We have been determining, by calculation with PBEsol in VASP, which share of Ge replaced by Sn gives Mg2Ge (antifluorite) a longitudinal speed of sound of 4.79 km/s to within 0.04 km/s. Our runs are restricted to 0, 25, 50, 75 and 100 %, which means any answer must come from among these points.

At 75 %, the first calculation returned 4.89 km/s.

The result lay too high. To learn which way to move, we ran a second calculation at 100 %, giving 4.79 km/s.

That is close enough to the target of 4.79 km/s, and no further runs were needed.